To determine at which pressure the band gap of NaHF2 (R-3m) comes to 7.362 eV (within 0.020 eV), we performed a series of PBEsol calculations with VASP 6.6.1. Runs can be carried out only at 0, 2, 4 and 6 GPa, with no intermediate settings.

We began at 4 GPa, which yields 7.223 eV.

This is too low, and since a single run does not show which direction to take, a second run was made at 0 GPa, giving 6.896 eV.

The linear estimate based on the last two runs is about 5.7 GPa, and the closest setting that can be used, 6 GPa, gives 7.352 eV.

This agrees with the target of 7.362 eV within the tolerance, and the search therefore ends here.